Matching a wanted volume per atom within crystals that contain tin

The aim is to find which of 10 crystals that contain tin has a volume per atom of 23.54 Å³ to within 0.50 Å³. Candidates are taken one at a time and calculated with PBE+U in VASP.

The mean atomic mass is known beforehand for all candidates and is given in the following table.

\begin{tabular}{lrr}
\hline
candidate & structure & mean atomic mass (u) \\
\hline
Li3Fe4SnO8 & P-1 & 30.68 \\
Co3SnP4O16 & Pm & 28.14 \\
GdNb6Sn5 & R-3m & 109.02 \\
EuSi2Sn2 & P4\_2mc & 89.11 \\
GdNb6Sn4Pb & R-3m & 116.39 \\
MgCo2SnO6 & Amm2 & 35.69 \\
EuAu4Sn2 & I4/mcm & 168.18 \\
CsNiSn3O8 & Cm & 51.98 \\
RbVSn3O9 & P-6c2 & 45.47 \\
CrSnBiO5 & C2/m & 57.46 \\
\hline
\end{tabular}

Among crystals that contain tin, a higher mean atomic mass mostly goes with a larger volume per atom, according to earlier results. This guided which candidate to try next.

1. Our first candidate, GdNb6Sn4Pb, gives a volume per atom of 21.48 Å³.
2. The last result falls short, so we go to EuAu4Sn2, where the mean atomic mass is higher (168.18 u). The calculation gives 23.72 Å³.

This crystal is the one the search was after. Finding it took two runs in total.